Matching a target formation energy within crystals that contain gallium

Which of these 16 crystals that contain gallium has a formation energy of 0.19 eV/atom, within 0.03 eV/atom? I calculate the formation energy one candidate at a time, with PET-MAD-S 1.6 in UPET 0.3.1.

Earlier calculations give the mean nearest-neighbour distance of each candidate:

```
candidate           mean nearest-neighbour distance (Å)
Sc2AlGa3As6 (P31m)                                2.481
GaInTe2 (I4/mcm)                                  2.837
GaAl3N4 (Pm)                                      1.895
Ga4BiSb3 (Pmm2)                                   2.672
Y6GaInC2 (Fm-3m)                                  2.642
AlGaPN (Pm)                                       2.040
Al2GaAsN2 (I-4m2)                                 2.024
Ga2InSbN2 (P3m1)                                  2.119
GaIn4Sb3As2 (Imm2)                                2.636
GaInS3 (C2/m)                                     2.338
GaHg (P2_13)                                      2.914
Al3Ga3As4P2 (Cm)                                  2.404
GaCuTe2 (R3m)                                     2.570
NbGa6W2 (C222)                                    2.611
Ga3AsP2 (Imm2)                                    2.374
Ga3In2AsN4 (P1)                                   2.052
```

For crystals that contain gallium, I know from earlier results that the formation energy is mostly higher when the mean nearest-neighbour distance is larger. I pick candidates accordingly.

First candidate: Sc2AlGa3As6. Result: -0.62 eV/atom.

That is below the target. Next is GaHg, with a larger mean nearest-neighbour distance of 2.914 Å. Result: 0.19 eV/atom.

This crystal meets the target. Done after two runs.